For Mg2C3 (Pnnm), the biaxial strain in the (001) plane is sought at which the mean nearest-neighbour distance comes to 1.666 Å, with a tolerance of 0.001 Å. The runs are PET-OMat-S calculations performed in UPET 0.3.1. Calculations can be carried out only at -3.6, -2.4, -1.2 and 0 %.

A first calculation at 0 % gives 1.682 Å.

The current value is too high. It is known that stretching a crystal usually moves its atoms apart. The search therefore moves to -2.4 %, which yields 1.666 Å. The target, 1.666 Å, is thus reached within the tolerance after two runs.